# How the share of Sb replaced by P can be chosen to give AlGaSbAs (P3m1) a set mean nearest-neighbour distance

Our aim is to find the share of Sb replaced by P at which AlGaSbAs (P3m1) has a mean nearest-neighbour distance of 2.3924 Å, within 0.0060 Å. To this end we carry out a series of PBEsol calculations in VASP. The only settings at which we can run the calculation are 0, 33.3, 66.7 and 100 %.

The first run, at 66.7 %, gives 2.4203 Å. That lies above the target. With only one run we do not yet know which way to move, so we add a run at 0 %, which yields 2.5089 Å.

A straight line through the last two runs reaches the target at about 88 %. The nearest available setting is 100 %, which gives 2.3920 Å. Since this is within the tolerance of the target, the search ends at this point.